# Search over share of Br replaced by I for the volume per atom of AgBr (rock salt)

AgBr (rock salt): the share of Br replaced by I that gives a volume per atom of 23.887 Å³ within 0.200 Å³ is sought. Each run uses PBEsol in ABINIT 10.8.3. The available settings are 0, 25, 50, 75 and 100 %, and no others can be run.

At 75 % the result is 26.018 Å³.

Result too high, direction unknown. At 25 %: 23.976 Å³.

That meets the target of 23.887 Å³ within tolerance. Search closed after two runs.